This part records a search among 10 crystals of space group I4_1/amd for a band gap of 2.515 eV, within 0.200 eV. Each candidate was calculated on its own with HSE06 in VASP 6.6.1. I took the crystal structures as relaxed with r2SCAN and did not relax them again.

I already had the mean atomic mass of each candidate. The list follows.

```
candidate	mean atomic mass (u)
BaAg2O2	77.0
ZrO2	41.1
BaCu2O2	59.3
NaBiTe2	121.8
ZrSe2	83.1
YPO4	30.6
ZrS2	51.8
TiO2	26.6
HfSiS4	55.8
HfGeO4	52.5
```

The choice of candidates follows earlier results for crystals of space group I4_1/amd: there, those whose mean atomic mass is higher mostly have a band gap that is smaller.

I calculated ZrSe2 first. The result was 0.548 eV.

To bring the value up, I turned to a crystal with a lower mean atomic mass. That was BaCu2O2, at 59.3 u, which gave 2.680 eV.

That matches the target of 2.515 eV within the tolerance, which makes this crystal the one sought. The search took two runs.